## Which biaxial strain in the (0001) plane yields the wanted mean nearest-neighbour distance in ZnCdO2 (P3m1)

The goal is the biaxial strain in the (0001) plane at which ZnCdO2 (P3m1) has a mean nearest-neighbour distance of 2.0534 Å, to within 0.0006 Å. Each run uses PET-OMat-S in UPET. The choice of setting is limited to 0, +0.75, +1.5 and +2.25 %.

Start at +2.25 %. This gives 2.0619 Å.

Current value: too high. Because stretching a crystal usually moves its atoms apart, we move to +1.5 %. Result: 2.0578 Å.

A straight line through the last two results points to +0.70 %. The nearest setting we can use is +0.75 %. It gives 2.0538 Å.

The target is 2.0534 Å, and this result lies within the tolerance. We stop here.

The following table gathers the runs above in the order made.

\begin{tabular}{lr}
\hline
strain (\%) & mean nearest-neighbour distance (Å) \\
\hline
2.25 & 2.0619 \\
1.5 & 2.0578 \\
0.75 & 2.0538 \\
\hline
\end{tabular}